Which of 12 crystals of two elements has a minimum direct gap of 0.547 eV, within 0.100 eV? To answer this, WC calculations are run in FLEUR on one candidate after another. Before these calculations, the structures were relaxed with a different method, rev-vdW-DF2. Each candidate's mean atomic mass is known from the outset and is listed below.

<table>
<tr><th>candidate</th><th>structure</th><th>mean atomic mass (u)</th></tr>
<tr><td>GaN</td><td>P6_3/mmc</td><td>41.9</td></tr>
<tr><td>BN</td><td>P6_3/mmc</td><td>12.4</td></tr>
<tr><td>GeTe</td><td>rock salt</td><td>100.1</td></tr>
<tr><td>PbO</td><td>P4/nmm</td><td>111.6</td></tr>
<tr><td>WS2</td><td>R3m</td><td>82.7</td></tr>
<tr><td>WS2</td><td>P6_3/mmc</td><td>82.7</td></tr>
<tr><td>SnSe</td><td>Pnma</td><td>98.8</td></tr>
<tr><td>WTe2</td><td>P6_3/mmc</td><td>146.3</td></tr>
<tr><td>MoSe2</td><td>P6_3/mmc</td><td>84.6</td></tr>
<tr><td>GeTe</td><td>Pnma</td><td>100.1</td></tr>
<tr><td>BN</td><td>P-6m2</td><td>12.4</td></tr>
<tr><td>MoS2</td><td>P6_3/mmc</td><td>53.4</td></tr>
</table>

Earlier results for crystals of two elements indicate that a higher mean atomic mass mostly goes together with a smaller minimum direct gap. The choice of candidates was based on this.

As a starting point, MoS2 is calculated, giving a minimum direct gap of 1.664 eV. The value exceeds the target, and the search therefore moves to a higher mean atomic mass. For MoSe2, with a mean atomic mass of 84.6 u, the result is 1.417 eV. With the result too high, GeTe (rock salt) is chosen next for its higher mean atomic mass of 100.1 u. It gives 0.356 eV. The last two results define a straight line that reaches the target at a mean atomic mass of about 97.3 u. Of the candidates not yet calculated, SnSe (98.8 u) is closest, and its result is 0.614 eV. The result agrees with the target of 0.547 eV within the tolerance, and the search among the crystals ends here.